## Screening of crystals that contain manganese for a target net spin moment per atom

The search concerned 15 crystals that contain manganese. A net spin moment per atom of 2.17 μB, with a tolerance of 0.06 μB, was to be found, and the candidates were calculated one at a time at the r2SCAN level with the unnamed code. Values of mean nearest-neighbour distance from earlier calculations are collected below for all candidates.

```json
[
  {"candidate": "MnZnNiRh (Pmmm)", "mean nearest-neighbour distance (Å)": 2.549},
  {"candidate": "MnNi6Pt (P4/mmm)", "mean nearest-neighbour distance (Å)": 2.526},
  {"candidate": "Mn3CdGe2 (P6/mmm)", "mean nearest-neighbour distance (Å)": 2.553},
  {"candidate": "Mn2Ni3Pt3 (P4mm)", "mean nearest-neighbour distance (Å)": 2.570},
  {"candidate": "LaMnPO (P4/nmm)", "mean nearest-neighbour distance (Å)": 2.408},
  {"candidate": "MnFeNi2Pt4 (I4/mmm)", "mean nearest-neighbour distance (Å)": 2.663},
  {"candidate": "MnCo2Ni2Pt2Ru (P4/mmm)", "mean nearest-neighbour distance (Å)": 2.539},
  {"candidate": "MnCo2Si (Heusler)", "mean nearest-neighbour distance (Å)": 2.418},
  {"candidate": "Mn4Co3Pt (P4/mmm)", "mean nearest-neighbour distance (Å)": 2.503},
  {"candidate": "Mn2CdHgS4 (P3m1)", "mean nearest-neighbour distance (Å)": 2.470},
  {"candidate": "MnCoF6 (R-3)", "mean nearest-neighbour distance (Å)": 1.842},
  {"candidate": "Mn3CuO4 (Fmmm)", "mean nearest-neighbour distance (Å)": 1.941},
  {"candidate": "Mn2CoNi12Pt (I4/mmm)", "mean nearest-neighbour distance (Å)": 2.488},
  {"candidate": "MnPbO2 (Cmcm)", "mean nearest-neighbour distance (Å)": 1.988},
  {"candidate": "MnAu (CsCl type)", "mean nearest-neighbour distance (Å)": 2.782}
]
```

In earlier results for crystals that contain manganese, candidates with a larger mean nearest-neighbour distance mostly showed a larger net spin moment per atom as well. The search is directed accordingly.

The search was started with MnFeNi2Pt4. Its net spin moment per atom was found to be 1.32 μB.

The value falls short of the target. Accordingly, MnAu, whose mean nearest-neighbour distance is larger at 2.782 Å, was calculated next and yielded 2.17 μB.

This crystal meets the tolerance and is recorded as the result of the search, which required two runs.